# Screening crystals of space group I4_1/amd that contain selenium for a crystal with a given band gap

This section identifies a crystal among 8 crystals of space group I4_1/amd that contain selenium whose band gap equals 0.513 eV within 0.040 eV. Each candidate is calculated in turn with r2SCAN in GPAW.

Earlier calculations provide the formation energy of each candidate, listed in the following table.

```
candidate	formation energy (eV/atom)
InCuSe2	-0.3582
LiSbSe2	-0.7056
YVSe4	-1.2093
LiScSe2	-1.8047
LuVSe4	-1.1185
TiSe2	-1.1018
ZrSe2	-1.4429
HfSiSe4	-0.8433
```

The choice of candidates follows a trend seen in earlier results for crystals of space group I4_1/amd that contain selenium. In these, a higher formation energy usually comes with a smaller band gap. For LiScSe2, the first candidate, the calculation gives 1.287 eV. To bring the value down, we move to LuVSe4, which has a higher formation energy (-1.1185 eV/atom). Its result is 0.488 eV. This makes it the crystal sought, and the search stops here.